The question here is which of 16 crystals that contain gallium has a longitudinal speed of sound of 5.87 km/s, within 0.20 km/s. The longitudinal speed of sound is calculated one candidate at a time with PET-OMat-S in UPET. The following table gives the mean atomic mass of all candidates, which is known beforehand.

```json
[
  {"candidate": "MnGa4Ir3", "structure": "Im-3m", "mean atomic mass (u)": 113.81},
  {"candidate": "GaIn4Sb3As2", "structure": "R3m", "mean atomic mass (u)": 104.41},
  {"candidate": "AlGa2In2N5", "structure": "I-4m2", "mean atomic mass (u)": 46.61},
  {"candidate": "GaRu2Bi", "structure": "P2_1", "mean atomic mass (u)": 120.21},
  {"candidate": "AlGaFe4O8", "structure": "F-43m", "mean atomic mass (u)": 32.01},
  {"candidate": "GaIn3Bi4", "structure": "P-43m", "mean atomic mass (u)": 156.26},
  {"candidate": "Ga4Au", "structure": "Ccce", "mean atomic mass (u)": 95.17},
  {"candidate": "AlGaPN", "structure": "Pmc2_1", "mean atomic mass (u)": 35.42},
  {"candidate": "AlGaInP3", "structure": "Imm2", "mean atomic mass (u)": 50.74},
  {"candidate": "AlGa2As3", "structure": "R3", "mean atomic mass (u)": 65.20},
  {"candidate": "Y2ScGaN4", "structure": "R-3m", "mean atomic mass (u)": 43.56},
  {"candidate": "Ga5InSb5As", "structure": "Cm", "mean atomic mass (u)": 95.60},
  {"candidate": "YScGaN3", "structure": "P3m1", "mean atomic mass (u)": 40.93},
  {"candidate": "Ga4SbAs3", "structure": "Pmm2", "mean atomic mass (u)": 78.18},
  {"candidate": "LaYGa4Rh6", "structure": "P6/mmm", "mean atomic mass (u)": 93.68},
  {"candidate": "Sc3AlGa4S12", "structure": "R3", "mean atomic mass (u)": 41.27}
]
```

For crystals that contain gallium, previous calculations suggest that a higher mean atomic mass usually goes together with a smaller value of the longitudinal speed of sound. The search made use of this trend.

1. AlGa2In2N5 is calculated first, with a result of 6.61 km/s.
2. The result lies above the target, so AlGa2As3 is tried next, as its mean atomic mass is higher (65.20 u). It gives 4.98 km/s.
3. A linear estimate points to a mean atomic mass of about 55.05 u. Among the remaining crystals, AlGaInP3 is closest (50.74 u). For it, 5.81 km/s is found.

This is within the tolerance of the target, so this crystal is the one that was looked for.